AlGa3Sb4 (Amm2): which strain along [010] under uniaxial stress gives a mean nearest-neighbour distance of 2.6641 Å, to within 0.0003 Å? Calculations with PET-MAD-S 1.6 in UPET 0.3.1 should answer this. The available settings are -2, -1, 0, +1 and +2 %. No runs are possible between or beyond them.

First run at -1 %: 2.6544 Å. As the value is too low and stretching a crystal usually moves its atoms apart, the search moves to +1 %. This gives 2.6633 Å.

Not there yet, though the trend is right. The run at +2 % gives 2.6640 Å. Inside the tolerance, so search finished. Total: three runs.